## Selection by density of states near the Fermi level from crystals of space group P4mm

Among 13 crystals of space group P4mm, which one has a density of states near the Fermi level of 0.20 states/eV per atom to within 0.02 states/eV per atom? I find out by calculating candidates one by one with HSE06, in the unnamed code. Before these calculations I relaxed the crystal structures with a different method, r2SCAN. Known beforehand is the mean atomic mass of each candidate. It is listed here.

```
candidate	mean atomic mass (u)
HfTaV2Ge2	101.10
TiNbAlW	87.90
TiTaNbRu3	104.16
ZrTaV2Ge2	86.55
TiTaAlW	109.91
TiTaV2Ge2	79.33
TaAl3Ag2	79.61
Al3NiPtRu	72.63
ZrTaNbRu3	111.38
HfTaNbRu3	125.93
TiAlWMo	88.66
TaAl3Cu2	64.83
Al3NiIrRu	72.15
```

I choose candidates with the help of earlier results for crystals of space group P4mm: in these, the mean atomic mass and the density of states near the Fermi level mostly rise together, so a higher mean atomic mass points to a higher density of states near the Fermi level.

For TiAlWMo, the first candidate, the result is 0.35 states/eV per atom. The value exceeds the target. Next comes Al3NiPtRu, with a lower mean atomic mass of 72.63 u, and it gives 0.21 states/eV per atom. This crystal meets the target of 0.20 states/eV per atom, so the search ends here.